The task is to determine the strain along [001] under uniaxial stress that brings the volume per atom of Ba2ZrTiO6 (Fm-3m) to 13.85 Å³ ± 0.01 Å³, by calculations with SevenNet-0+D3(BJ) in SevenNet 0.13.0. No setting other than -3.6, -2.4, -1.2 and 0 % is available for a run.

Run one is made at 0 % and gives 13.94 Å³. It is established that stretching a crystal usually gives it more volume. With the value so far too high, the search continues at -2.4 %. The result is 13.77 Å³.

A linear estimate from the last two results puts the target near -1.3 %. The closest setting available, -1.2 %, gives 13.85 Å³. With the target at 13.85 Å³, the result falls within the tolerance. The search therefore stops.

All runs are collected in the following table, in chronological order.

```
strain (%)  volume per atom (Å³)
0                          13.94
-2.4                       13.77
-1.2                       13.85
```